## Finding a specified elastic constant C11 among crystals that contain calcium

Aim of this experiment: find, among 8 crystals that contain calcium, one with an elastic constant C11 of 259.94 GPa (tolerance 10.00 GPa). Method: MACE-MPA-0 in MACE 0.3.16, one candidate after the other. The following table gives, for each candidate, the mean nearest-neighbour distance as found in earlier calculations.

```
candidate   structure  mean nearest-neighbour distance (Å)
CaNb2PbO6      P4/mmm                                2.187
CaTaB4C4         P4/m                                1.722
CaScSi         P4/nmm                                2.918
CaGa5           F-43m                                2.942
SrCaTa2O6      P4/mmm                                2.182
Ca2ZnCl2O2     I4/mmm                                2.350
CaMgAl4O8       F-43m                                1.962
Ca2MgO3         P-3m1                                2.305
```

Earlier results for crystals that contain calcium show that those with a larger mean nearest-neighbour distance mostly have a lower elastic constant C11. This guides the choice of the next candidate.

Run 1: Ca2MgO3, which gives 209.74 GPa.

That is too low, so a crystal with a smaller mean nearest-neighbour distance is next: SrCaTa2O6, with a mean nearest-neighbour distance of 2.182 Å. It gives 362.57 GPa.

From a linear estimate through the two most recent results, the target should lie at a mean nearest-neighbour distance of about 2.265 Å. The next candidate is CaNb2PbO6, with 2.187 Å, and it gives 306.57 GPa.

Here the search is closed with a negative result. The wanted crystal, aimed at 259.94 GPa, should have a mean nearest-neighbour distance from 2.187 Å to 2.305 Å, judging by the guiding rule and the data at hand. No untried candidate has a mean nearest-neighbour distance there. Of all three runs, the one closest to the goal gave 306.57 GPa for CaNb2PbO6.